# Finding the strain along [001] under uniaxial stress for a set transverse strain in Hf2NbN3 (I4/mmm)

At which strain along [001] under uniaxial stress does the transverse strain of Hf2NbN3 (I4/mmm) come to 0.20 %, within 0.04 %? Calculations with r2SCAN in VASP 6.6.1 answer this. Only the settings -2.4, -1.2, +1.2 and +2.4 % are available for this search.

The initial setting is +2.4 %, and the result is −0.36 %. The current value is too low. It is known that a crystal that is stretched in one direction usually shrinks across it. This points the search to −1.2 %, and the run there gives 0.19 %. This lies within the tolerance, so the search stops here.